Finding a crystal with a chosen density among crystals that contain nitrogen

Which of 9 crystals that contain nitrogen has a density of 10.48 g/cm³, within 0.20 g/cm³? To find out, the density was calculated for one candidate after another with SevenNet-l3i5 in SevenNet.

The following table lists the known mean atomic mass of each candidate.

```
candidate,structure,mean atomic mass (u)
GaInBN3,P3m1,39.56
ZrTaCN,R3m,74.55
YCN,C2/m,38.31
ZnSiN2,P2_1/c,30.37
Mg4Hf2SiGeN8,P1,41.69
TaWCN,Pmm2,97.70
SbNO,I2_12_12_1,50.59
Cr6IrRuN2,P4/mmm,63.33
TiInCo2N,P4/mmm,58.91
```

Earlier results for crystals that contain nitrogen show that those with a higher mean atomic mass mostly have a higher density, and this was used to guide the choice of candidates.

For the first candidate, SbNO, the density is 4.11 g/cm³. As this is too low, a crystal with a higher mean atomic mass was needed, and TaWCN, at 97.70 u, gives 15.17 g/cm³. Based on a straight line through the last two results, the mean atomic mass needed is about 77.72 u. The closest remaining candidate is ZrTaCN (74.55 u), giving 10.45 g/cm³. Since this is within the tolerance, the search ended here with the crystal that was being looked for, having needed three runs.